The task is to find the pressure at which Ba2Ag2SeC (P-6m2) has a density of 6.493 g/cm³, to within 0.010 g/cm³. Each run uses PET-MAD-S 1.6 in UPET. Runs can only be done at 0, 0.5, 1 and 1.5 GPa. Nothing in between is available.

We start at 1.5 GPa and obtain 6.560 g/cm³. We know that pressure raises the density. With the value so far too high, the next setting to try is 1 GPa. It gives 6.488 g/cm³. That is close enough to the target of 6.493 g/cm³, so the search stops here after two runs.